The task: find the biaxial strain in the (111) plane at which V3Si (Pm-3n) has a mean nearest-neighbour distance of 2.3998 Å, give or take 0.0010 Å. Calculations with PBE, run in SIESTA 5.4.2, will answer it. Before you choose, check which settings are available. The calculations exist only for -3, -2, -1 and 0 %.

To begin, a run at 0 % yields 2.4283 Å. So far the value is too high. Since stretching a crystal usually moves its atoms apart, the next setting should lie on the side this points to, so we try −1 %. It gives 2.4188 Å. From the last two runs, a linear estimate puts the target at roughly −3.0 %. We take −3 %, the nearest available setting, and obtain 2.3993 Å. Since this lies within the tolerance, no further runs are needed.